**Finding the strain along [0001] under uniaxial stress that gives Ga2CS (R3m) a chosen band gap**

I tried to determine the strain along [0001] under uniaxial stress at which Ga2CS (R3m) reaches a band gap of 0.91 eV, allowing a deviation of 0.01 eV. All runs were done with rev-vdW-DF2 in VASP 6.6.1. All structures were taken from an earlier relaxation with PBEsol. The settings available to me were -2, -1, 0, +1 and +2 %, and no others.

The first calculation was at 0 %, and the result was 0.86 eV. Since the result was too low and a single run did not show the direction, I ran a second calculation at +1 %, which gave 0.84 eV.

The straight line through the two most recent points meets the target at about -2.5 %, so I chose -2 % as the nearest possible setting. This gave 0.91 eV. Since this lies within the tolerance, I took it as the final result and stopped.